Searching over thickness of a film with (010) faces for a target minimum direct gap in Mg2TeS (Cm)

For Mg2TeS (Cm), we look for the thickness of a film with (010) faces that gives a minimum direct gap of 2.358 eV (within 0.030 eV). Calculations with PW91 in GPAW will tell us. The structures used here were not relaxed with the same method. They had been relaxed with PBE first. The answer must come from the settings we can actually run. Those are 4.3, 6.5, 8.7 and 10.8 Å, and only those.

First try: 6.5 Å. This gives 2.427 eV.

The value is above the target. With a single point we cannot yet see the direction. We try 10.8 Å. The result is 2.253 eV.

We have the target trapped between 6.5 Å and 10.8 Å. The next run goes in the middle ground, at 8.7 Å. It returns 2.353 eV.

The result lies within the tolerance. The search is over after three runs.